### The effective hole mass of crystals that contain nitrogen and the choice of a candidate

The aim is to find, among 11 crystals that contain nitrogen, one with an effective hole mass of 0.48 mₑ within 0.01 mₑ. Candidates are calculated one at a time with PBEsol in SIESTA. Before these calculations, the structures were relaxed with PBE, which is not the method used here. For each candidate, previous calculations provide the band gap, as shown below.

\begin{tabular}{lrr}
\hline
candidate & structure & band gap (eV) \\
\hline
Ga5InN6 & R3 & 1.224 \\
MgZn3Si4N8 & R-3m & 2.323 \\
YAl10InN12 & P-1 & 3.416 \\
YSc2Al2GaN6 & C2 & 1.116 \\
Al3Ga3In2N8 & Pm & 1.043 \\
YAl4N5 & R-3m & 0.298 \\
Al6Ga2P7N & Cm & 0.517 \\
YGa5N6 & P3m1 & 1.512 \\
Al3In2B3N8 & Pm & 0.924 \\
Ga2B3P2N3 & Cm & 1.018 \\
B3P2N & P3m1 & 0.440 \\
\hline
\end{tabular}

The choice is guided by earlier results for crystals that contain nitrogen: in these, a larger band gap mostly accompanies a larger effective hole mass. Starting with YAl4N5, the result is 0.43 mₑ. This is too low, so a crystal with a larger band gap is taken next: Al6Ga2P7N, whose band gap is 0.517 eV. It gives 0.48 mₑ. This matches the target of 0.48 mₑ within the tolerance, so the search is complete.